At what shear strain between [11-20] and [1-100] does the minimum direct gap of Ga2AsP (P3m1) come to 1.565 eV (within 0.010 eV)? To find out, we ran HSE06@PBE calculations in GPAW 26.7.0. All geometries were relaxed with PBEsol beforehand. Only a fixed set of settings is available for runs, namely 0, +1.5, +3 and +4.5 %.

The first result, at 0 %, is 1.623 eV. With the first run at one end of the range and its value too high, the remaining choices all lie on one side. Running +3 % gives 1.494 eV.

A linear estimate based on the last two runs lands at about +1.3 %. The run at the nearest setting, +1.5 %, gives 1.563 eV. With that, the result is inside the tolerance and no further runs are needed.

All runs mentioned so far are listed below in the order they were carried out.

| strain (%) | minimum direct gap (eV) |
|---|---|
| 0 | 1.623 |
| 3 | 1.494 |
| 1.5 | 1.563 |